We seek the pressure that brings the lattice parameter b of SiCO4 (Cmmm) to 6.297 Å, within 0.009 Å, using PBE+D3(BJ) calculations in VASP 6.6.1. Runs can be made only at 0, 1, 2 and 3 GPa.

The first run is at 0 GPa and gives 6.356 Å. The value so far is too high. Since pressure usually shortens the lattice parameters, the next setting is 1 GPa, on the side this indicates. It gives 6.291 Å. This is within the tolerance, and the search ends.